We want the biaxial strain in the (0001) plane at which Mg2ZnO3 (P-3m1) has a volume per atom of 9.98 Å³, give or take 0.03 Å³. I used MACE-MPA-0 in MACE to find it. Any run would have to use one of -2.4, -1.2, 0, +1.2 and +2.4 %.

At +2.4 %, the first result is 10.17 Å³. The current value is too high. The relevant fact here is that stretching a crystal usually gives it more volume. Following it, the next setting is 0 %. That run gives 9.82 Å³. A linear estimate through the last two runs points to about +1.1 %. +1.2 % is the nearest setting available, and it gives 9.99 Å³. That result meets the target within the tolerance. No further runs are needed.